Which of the 11 crystals of space group C2 has a density of 6.0 g/cm³, give or take 0.2 g/cm³? I checked one candidate at a time with PBEsol calculations in Quantum ESPRESSO. Below is the mean atomic mass of each candidate, which was known beforehand.

```
candidate     mean atomic mass (u)
AlGa2SbAs2                    73.0
Mg3ZnHg2O6                    53.0
TiSi2O6                       22.2
In3Cu5O4                      60.5
CaCu2GeSe2S2                  57.7
Al2GaIn2P5                    50.8
NaLi2AgH8N4                   13.1
Ti2CO6                        22.6
Zn4Hg2Te4SeS                 107.0
CsRbRe2N4F4                   60.2
Sc2BiSbS4                     68.6
```

To choose, I relied on what earlier results show for crystals of space group C2: where the mean atomic mass is higher, the density is mostly higher too.

1. First up was CaCu2GeSe2S2, with a result of 4.4 g/cm³.
2. With the result too low, AlGa2SbAs2 came next because of its higher mean atomic mass (73.0 u). It gave 4.9 g/cm³.
3. A straight line through the last two results puts the target at a mean atomic mass of about 106.7 u. Of the candidates left, Zn4Hg2Te4SeS comes nearest (107.0 u), and it gave 6.5 g/cm³.

The search has come to an end without a match. Going by the results so far and the rule that guided the search, the crystal we want should have a mean atomic mass between 73.0 u and 107.0 u, but none of the untried candidates falls in that range. The closest I got was Zn4Hg2Te4SeS, at 6.5 g/cm³.